Pressure required for a target minimum direct gap in Ba2TiSnO6 (Fm-3m)

The target is a minimum direct gap of 3.262 eV for Ba2TiSnO6 (Fm-3m), within 0.010 eV, and the setting to be found is the pressure. All runs use PBEsol in VASP 6.6.1. Only the settings 0, 3, 6 and 9 GPa can be used for the calculations.

The search begins at 0 GPa. The result is 3.033 eV. The starting setting sat at the edge of what is available, and the value it produced is too low. That leaves only settings on one side. Running 3 GPa next gives 3.196 eV. That step was in the right direction but too short. We go further, to 6 GPa, which gives 3.264 eV. This meets the tolerance, and no further runs are needed. An interpolation between the runs gives about 5.91 GPa as the setting for exactly 3.262 eV.